### GaCuAsCl (I2_12_12_1): adjusting the pressure to set the lattice parameter a

Runs with PBE in the unnamed plane-wave code were used to locate the pressure at which the lattice parameter a of GaCuAsCl (I2_12_12_1) equals 5.707 Å to within 0.010 Å. Only 0, 2, 4 and 8 GPa are available as settings for the runs.

Starting at 0 GPa, the result is 5.794 Å.

So far the value is too high. The next setting follows from the fact that pressure usually shortens the lattice parameters, which points to 4 GPa. Its result is 5.643 Å.

A linear estimate from the last two points puts the target near 2.3 GPa. The closest setting that can be run is 2 GPa, and it gives 5.708 Å.

That is within the tolerance, so the search stops here.